Among 12 crystals that contain mercury, we look for one with a volume per atom of 15.1 Å³ ± 0.7 Å³. Candidates are calculated one by one with PBE+U in VASP 6.6.1.

The mean atomic mass of each candidate is known in advance and given below.

| candidate | structure | mean atomic mass (u) |
|---|---|---|
| Mn4Co3HgO12 | Im-3 | 39.46 |
| Eu2Al3Hg6 | R-3c | 144.40 |
| V2CdHgO7 | Ima2 | 47.90 |
| HgSe | zinc blende | 139.78 |
| Eu13Mn4Hg7 | R3m | 149.97 |
| NiHgAs2O7 | C2/c | 47.37 |
| FeHgO2 | Fddd | 72.11 |
| Rb2MnHgF6 | I4/mmm | 54.05 |
| GdHg3Rh3Ge4 | P-6m2 | 123.48 |
| CsVHgF6 | Imma | 55.38 |
| HgPb2SeS2 | P3m1 | 126.35 |
| V2HgPt2O8 | Fddd | 63.13 |

Earlier calculations on crystals that contain mercury show mean atomic masses and volumes per atom rising mostly together: a higher mean atomic mass tends to come with a larger volume per atom. The search relies on this.

The search starts with HgSe, which yields 30.8 Å³.

To bring the value down, the next choice has a lower mean atomic mass: NiHgAs2O7, with 47.37 u, giving 15.1 Å³.

NiHgAs2O7 meets the target with 15.1 Å³, after two runs.